Calculations with PBEsol in the unnamed plane-wave code are used to establish the share of Sr replaced by Ca that gives Sr2LiPt (Cm) a lattice parameter b of 4.303 Å, to within 0.006 Å. The available settings are restricted to 0, 33.3, 50, 83.3 and 100 %.

At 0 %, a value of 4.352 Å is obtained.

The first run was made at an extreme of the available settings, and the value obtained was too high. Only the settings on one side therefore remain, and 50 % is taken next. It gives 4.281 Å.

A straight line through the last two runs reaches the target at about 35 %. The nearest available setting, 33.3 %, gives 4.303 Å.

The tolerance is met, and no further runs are needed. In all, three runs were made.